The aim is to find the pressure that brings the volume per atom of BeCdSi2P4 (I-4) to 17.7 Å³, to within 0.1 Å³. Each run is a calculation with PBE in Quantum ESPRESSO. Calculations are available only at 0, 4, 8, 12 and 16 GPa.

The first run, at 0 GPa, gives 19.2 Å³. So far the value is too high. It is known that pressure lowers the volume per atom, and this points to 4 GPa as the next setting. The calculation there gives 18.3 Å³. On a straight line through the last two runs, the target falls at roughly 6.7 GPa. The next run is therefore at 8 GPa, which gives 17.7 Å³. That is close enough to the target of 17.7 Å³, and the search stops here.